In this exercise we look among 11 crystals that contain aluminium for one with a band gap of 2.70 eV, within 0.20 eV. The band gap is calculated for one candidate at a time with HSE03 in VASP. All calculations start from structures that were relaxed with PBE in a previous step. We can use the mean atomic mass, which is already known for all candidates, and which the table below lists.

| candidate | structure | mean atomic mass (u) |
|---|---|---|
| AlIn3Sb2P2 | Amm2 | 85 |
| Sc2Al3GaN6 | C2/m | 27 |
| TiAl2PbO6 | I-42m | 41 |
| Al2SbAs | P-4m2 | 63 |
| LaAlO3 | P3m1 | 43 |
| Cs2AlCuBr6 | Fm-3m | 84 |
| AlGa2SbP2 | P3m1 | 58 |
| AlGaInAs3 | P3m1 | 73 |
| AlIn3As4 | P-43m | 84 |
| Al2FeF9 | P-3m1 | 23 |
| ScAlGa2O6 | R3 | 31 |

We can guide the search with a trend seen in earlier results for crystals that contain aluminium: where the mean atomic mass is higher, the band gap is mostly smaller.

As a first candidate we take AlIn3As4, which gives 0.58 eV. That falls short of the target, so we move to AlGa2SbP2, which has a lower mean atomic mass of 58 u. The calculation gives 0.24 eV. Contrary to the rule of thumb, AlGa2SbP2 takes us further from the target. Clearly the mean atomic mass does not decide everything, and the search goes on. Because the value is below the target, we look for a lower mean atomic mass and take Sc2Al3GaN6 (27 u). Its result is 2.80 eV. With this result the search is over, because this crystal is the one being sought.